Using VASP 6.6.1 with r2SCAN, we look for the thickness of a hydrogen-capped film with (111) faces at which the band gap of C (diamond) comes to 3.48 eV, to within 0.02 eV. Before the calculations, each structure was relaxed with PBEsol. Sampling is restricted to 4.1, 8.2, 12.3 and 16.4 Å, with nothing in between.

Starting at 8.2 Å yields 3.26 eV.

With the value below target and no direction yet known, a run at 16.4 Å follows and yields 3.06 eV.

Since the last step moved away from the target, the next run is at 4.1 Å on the other side, giving 3.48 eV.

The target of 3.48 eV is met within the tolerance, and the search is complete after three runs.